Finding the share of Zn replaced by Cd that gives Mg2Zn3O5 (Imm2) a prescribed mean nearest-neighbour distance

The question to be answered is at which share of Zn replaced by Cd the mean nearest-neighbour distance of Mg2Zn3O5 (Imm2) reaches 1.9645 Å, within 0.0040 Å. It is answered by calculations with r2SCAN in VASP. Calculations can be carried out at the following settings only: 0, 33.3, 66.7 and 100 %.

The first run, at 100 %, gives 2.0387 Å. The value from the first run, made at a limiting setting, is too high. The search is thus confined to one side, and 66.7 % is tried next, giving 2.0140 Å. Since the last step did not go far enough, 33.3 % is tried next, in the same direction. The result is 1.9890 Å. From a linear estimate based on the last two results, the target should be reached near 1 %. The run is therefore made at 0 %, the closest setting available, and 1.9663 Å is obtained. The result agrees with the target within the tolerance, so the search is stopped after four runs.